Which of these 9 films that contain gallium has an ionisation energy of 5.01 eV, within 0.04 eV? We find out by calculating ionisation energy for one candidate after another with PBE in VASP. From earlier calculations we already know the mean nearest-neighbour distance for every candidate. The table lists them.

| candidate | crystal structure | film | mean nearest-neighbour distance (Å) |
|---|---|---|---|
| AlGaPN(11-20) | P3m1 | 5.2 Å | 2.000 |
| GaInN2(010) | Pmc2_1 | 11.8 Å | 2.003 |
| BaLaGaO4(100) | I4mm | 4.0 Å | 2.157 |
| AlGaInSb3(11-20) | P3m1 | 9.0 Å | 2.713 |
| GaIn3Sb4(010) | Cm | 9.3 Å | 2.778 |
| Ga3SbP2(110) | – | 12 Å, Sb at the surface | 2.396 |
| AlGa4Sb5(100) | Imm2 | 4.4 Å | 2.644 |
| Al4GaSb2As3(11-20) | R3m | 6.3 Å | 2.515 |
| Al2GaAsN2(100) | P2_1 | 10.3 Å | 1.995 |

Looking at earlier results for films that contain gallium, we see that a larger mean nearest-neighbour distance usually comes with a lower ionisation energy. That tells us where to look.

First up is Al2GaAsN2(100): 5.37 eV. Too high. Next is BaLaGaO4(100), whose mean nearest-neighbour distance is larger at 2.157 Å, and it gives 4.27 eV. The linear estimate from the last two results says mean nearest-neighbour distance should be about 2.048 Å. We take GaInN2(010), with 2.003 Å, the closest left, and get 5.09 eV. Think of it as a window on mean nearest-neighbour distance, from 2.003 Å up to 2.157 Å. The results so far, together with the rule behind the search, say the crystal for 5.01 eV belongs in there. No candidate we still have untried is inside the window. GaInN2(010) is the closest, with 5.09 eV.